Target: lattice parameter c of NiSi (Pnma) at 5.48 Å ± 0.01 Å. Variable: pressure. Method PET-OMAD-S, program UPET. Runs are available only at 0, 2, 4 and 8 GPa.

First run at 0 GPa gives 5.52 Å. The result is too high, and pressure usually shortens the lattice parameters. That points to 2 GPa, which was run next and gives 5.48 Å. That meets the tolerance. No further runs needed.